This section follows a search for the strain along [100] under uniaxial stress that brings the transverse strain of Nb8CN7 (C2/m) to 0.180 %, with a tolerance of 0.030 %, based on PBEsol runs in VASP 6.6.1. Runs are available at -1, -0.5, +0.5 and +1 % and at no other settings, which means the setting in question can only be one of these.

The first run, at +1 %, gives −0.242 %. It is known that a crystal that is stretched in one direction usually shrinks across it. With the current value too low, this pointed the search toward −0.5 %, and the run there gave 0.128 %.

The last step went in the right direction but not far enough, so the next run goes further, to −1 %, and gives 0.261 %. The search ended without a setting inside the tolerance. Between the neighbouring settings −1 % and −0.5 %, the results bracket 0.180 %, yet both miss it by too much. The closest is −0.5 % with 0.128 %, while linear interpolation places the target near −0.70 %.